Finding the strain along [001] under uniaxial stress that gives MgSc4ZnO8 (F-43m) a chosen uniaxial stress

At which strain along [001] under uniaxial stress does the uniaxial stress of MgSc4ZnO8 (F-43m) come to -3.59 GPa, within 0.40 GPa? Calculations with r2SCAN in VASP 6.6.1 answer this. Runs are available only at the following settings: -2.4, -1.2, +1.2 and +2.4 %.

A first run at -1.2 % yields -1.89 GPa.

Going to -2.4 % is the natural next step, because the value is too high and more stretching needs more tensile stress. The run at -2.4 % gives -3.71 GPa.

This result is close enough to the target of -3.59 GPa, and the search stops after two runs.

By interpolation between the runs, -3.59 GPa exactly corresponds to about -2.32 %.